The question in this section is which of 12 crystals that contain indium has a formation energy of -0.93 eV/atom, to within 0.04 eV/atom. The formation energy was calculated one candidate at a time with PBEsol in Quantum ESPRESSO.

Below is a table of the candidates with their mean atomic mass, which is already known.

```
candidate     structure  mean atomic mass (u)
AlInP2           Pmc2_1                  50.9
Li4In2CoPd          R3m                  52.8
ScAlGaIn3N6          Cm                  47.5
AlIn7AsN7            Pm                  62.7
GaIn2SbN4          P3m1                  59.6
AlGaIn2Sb4        P-4m2                 101.7
GaIn5Sb3AsP2         Pm                  95.5
Li3In2             R-3m                  50.1
Ga3In3As2N4        P3m1                  63.3
NaInCu2O4          Amm2                  41.1
AlGa2In2BAs6         Cm                  71.4
InPO4              Pnma                  35.0
```

For crystals that contain indium, earlier results suggest that a higher mean atomic mass usually goes with a higher formation energy. This trend helped to decide which candidate to try next. First, GaIn5Sb3AsP2 was calculated, and the result is -0.10 eV/atom. Since the result is too high, I moved to AlGa2In2BAs6, whose mean atomic mass is lower at 71.4 u, and this gives -0.14 eV/atom. The value is above the target, so the next candidate has a lower mean atomic mass. This is ScAlGaIn3N6 (47.5 u), which gives -0.60 eV/atom. As this is too high, a crystal with a lower mean atomic mass was needed, and InPO4, at 35.0 u, gives -2.11 eV/atom. The last two results give a linear estimate of about 44.8 u for the mean atomic mass. Among those left, NaInCu2O4 comes nearest at 41.1 u, and its result is -0.95 eV/atom. The result is within the tolerance of the target, which means this is the crystal being looked for. The search took five runs.